Data on LiAgSe (P4/nmm): minimum direct gap versus biaxial strain in the (001) plane

This section follows a search for the biaxial strain in the (001) plane that brings the minimum direct gap of LiAgSe (P4/nmm) to 0.83 eV, with a tolerance of 0.01 eV, based on revTPSS runs in VASP. Runs are available at -2, -1, 0, +1 and +2 % and at no other settings, which means the setting in question can only be one of these.

A first calculation at +2 % yields 0.89 eV.

With the first run placed at an extreme setting and its result too high, the remaining choices all lay on one side of it. The search therefore continued with 0 %, and the result there was 0.86 eV.

A linear estimate from the last two results places the target near −2.0 %. The closest setting available is −2 %, where the value is 0.80 eV.

A straight line through the last two runs reaches the target at about −1.0 %, so the nearest available setting, −1 %, is taken next and gives 0.83 eV.

Since the value is within the tolerance, the search ends at this run, having used four runs in total.